I wanted the biaxial strain in the (0001) plane at which Ge3Sn (R3m) has a strain normal to the plane of -0.256 %, to within 0.050 %. To find it, I ran PBEsol in VASP. I have -1, -0.5, +0.5 and +1 % to choose from when setting up runs, and nothing in between.

I began with +1 % and got -0.465 %. The result so far is too low. Since a crystal that is stretched in a plane usually gets thinner across it, I moved to +0.5 %, which gives -0.232 %. This lies within the tolerance, which ends the search after two runs. Interpolated between runs, -0.256 % falls at roughly +0.552 %.